## The pressure at which Ba2ZrSnO6 (Fm-3m) attains a prescribed density

This section seeks the pressure for which Ba2ZrSnO6 (Fm-3m) attains a density of 6.70 g/cm³, allowing a deviation of 0.01 g/cm³. The density is calculated with rigid-ion Morse using LAMMPS. Runs were possible at 0, 2, 4, 6 and 8 GPa only, and the discussion below is confined to these settings.

Beginning at 2 GPa, the first run returns 6.78 g/cm³.

At 0 GPa, the calculation gives 6.70 g/cm³. This setting was selected because the preceding value was too high and because pressure raises the density.

This lies within the tolerance, and the search therefore ends after two runs.